Among 11 crystals of two elements, we want one whose minimum direct gap comes to 3.57 eV, within 0.20 eV. The calculations use PBE+D3(BJ) in GPAW 26.7.0, one candidate at a time.

The table below lists the formation energy for each candidate, taken from earlier calculations.

| candidate | formation energy (eV/atom) |
|---|---|
| ZrS2 (I4_1/amd) | −1.58 |
| ZrCl4 (C2/c) | −1.95 |
| TiCl4 (P2/c) | −1.68 |
| MgCl2 (R-3m) | −2.02 |
| ZrSe2 (P4_2/nmc) | −1.11 |
| MoSe2 (R3m) | −0.68 |
| P2S3 (Pnma) | −0.15 |
| BaCl2 (fluorite) | −2.75 |
| NaH (rock salt) | −0.26 |
| ScCl3 (R-3) | −2.28 |
| As2S3 (P-1) | −0.19 |

For crystals of two elements, a higher formation energy mostly goes with a smaller minimum direct gap, as earlier results show. That helps us decide which candidate to try. First we calculate TiCl4 and get a minimum direct gap of 2.42 eV. That is too low, so next we try a crystal with a lower formation energy: ScCl3, whose formation energy is −2.28 eV/atom. It gives 3.81 eV. A straight line through the last two results puts the target at a formation energy of about −2.18 eV/atom. Of the crystals left, MgCl2 comes nearest, with −2.02 eV/atom, and it gives 5.57 eV. MgCl2 moved us away from the target, which the rule of thumb did not predict. This shows that the formation energy is only part of the story. We continue the search. We are above the target, which points to a higher formation energy. The next candidate is ZrCl4, with a formation energy of −1.95 eV/atom, and it gives 3.48 eV. That is the crystal we wanted. The search ends here.